Here the question is which of 11 crystals that contain silicon reaches a minimum direct gap of 0.8 eV, within 0.1 eV. We answer it by calculating one candidate after another with revTPSS in VASP. The crystal structures rest on a relaxation with r2SCAN, carried out before the present calculations. For every candidate, the mean atomic mass is available beforehand and appears in the table below.

| candidate | structure | mean atomic mass (u) |
|---|---|---|
| HfSiO4 | I4_1md | 45.10 |
| NaLaSi2O6 | P4/mmm | 31.41 |
| ScNbSiGeO8 | I-4m2 | 30.55 |
| Si3GeSeN4O | P1 | 30.79 |
| Hg2SiH2O5 | Imm2 | 51.13 |
| Cd3SiGe2N6 | C2/m | 49.55 |
| Si3Ge2Sn | P3m1 | 58.04 |
| HfSiC2 | P3m1 | 57.65 |
| Zn4SiSnO8 | F-43m | 38.31 |
| YNbSiGeO8 | I-4m2 | 34.21 |
| Si3SnO8 | Immm | 27.58 |

The choice follows a trend from earlier results for crystals that contain silicon: those with a higher mean atomic mass mostly have a smaller minimum direct gap.

1. A calculation for Si3Ge2Sn, the first candidate, yields 0.3 eV.
2. That is too low, so the next candidate has a lower mean atomic mass: Hg2SiH2O5, at 51.13 u. It gives 1.2 eV.
3. The last two results, joined by a straight line, reach the target at a mean atomic mass of about 54.20 u. Next comes HfSiC2, the closest left at 57.65 u, which gives 0.8 eV.

This crystal fits the target of 0.8 eV, and the search concludes after three runs in total.